## Searching among manganese-doped crystals that contain iridium for a target change in volume per atom

To find which of 8 manganese-doped crystals that contain iridium reaches a change in volume per atom of -0.86 % within 0.04 %, the candidates are calculated one by one with PET-OMat-S in UPET. The table below lists the distance to the site's neighbours of each candidate, taken from earlier calculations.

\begin{tabular}{lrrr}
\hline
candidate & crystal structure & defect & mean distance to neighbours (Å) \\
\hline
Ir & fcc & Mn-doped, cell of 27 atoms & 2.71 \\
Cr3Fe3Ir2 & P-6m2 & Mn-doped, cell of 24 atoms & 2.56 \\
IrO2 & P4\_2/mnm & Mn-doped, cell of 24 atoms & 2.03 \\
Pt3IrSi4 & Pm & Mn-doped, cell of 32 atoms & 2.60 \\
AlIr & CsCl type & Mn-doped, cell of 32 atoms & 2.52 \\
V3Ir & Pm-3n & Mn-doped, cell of 32 atoms & 2.63 \\
HfIr3 & Cu3Au type & Mn-doped, cell of 32 atoms & 2.73 \\
Nb3Ir & Pm-3n & Mn-doped, cell of 32 atoms & 2.97 \\
\hline
\end{tabular}

For manganese-doped crystals that contain iridium, earlier results indicate that a larger distance to the site's neighbours usually comes with a smaller change in volume per atom. The search uses this as a guide.

1. First, Mn-doped Nb3Ir is calculated, giving a change in volume per atom of -1.03 %.
2. Too low a result points to a smaller distance to the site's neighbours, and Mn-doped HfIr3, at 2.73 Å, is calculated next, yielding -1.25 %.
3. Moving away from the target, the result for Mn-doped HfIr3 runs against the rule of thumb, and distance to the site's neighbours evidently is not all that counts. The search goes on. To bring the value up, the next candidate is Mn-doped AlIr, whose distance to the site's neighbours is smaller at 2.52 Å. The result is -0.87 %.

Since the result is close enough to the target of -0.86 %, this is the crystal sought, found after three runs.